## Finding a match for a given density in crystals that contain nitrogen

Task: find which of 16 crystals that contain nitrogen has a density of 8.4 g/cm³, within 0.2 g/cm³. The density is calculated for one candidate at a time, with PBE in VASP 6.6.1. Candidates and their known mean atomic mass:

| candidate | mean atomic mass (u) |
|---|---|
| Sc2CuSnN4 (P-6m2) | 41 |
| TiNbN2 (P4/mmm) | 42 |
| Mn2Ni3Pd3N2 (P4mm) | 63 |
| SrSnN2 (P4/nmm) | 59 |
| Zr2HfTiN4 (Cm) | 58 |
| NbVCN (R3m) | 42 |
| Hf3NbN4 (P4/mmm) | 86 |
| Mn2Hg2N (Cmmm) | 105 |
| AlIn2As2N (I-4m2) | 70 |
| ZrHfRuN3 (P2_1/m) | 69 |
| Mg3ZnSi4N8 (P1) | 23 |
| LiPbN (P4_2/mmc) | 76 |
| FeN (rock salt) | 35 |
| GaAlN2 (F-43m) | 31 |
| Hf2TiMoN4 (P4mm) | 70 |
| ScGaN2 (R-3m) | 36 |

Guide for the choice: among crystals that contain nitrogen, a higher mean atomic mass has mostly come with a higher density in earlier results.

The first run is on FeN. It gives 6.9 g/cm³. Below target. Next candidate: TiNbN2, whose mean atomic mass is higher at 42 u. Result: 6.8 g/cm³. The run on TiNbN2 did not follow the mean atomic mass trend. The result moved away from the target. The search goes on. Since that is too low, Zr2HfTiN4, with a higher mean atomic mass of 58 u, is next. Result: 8.4 g/cm³. That matches the target of 8.4 g/cm³. This is the crystal sought.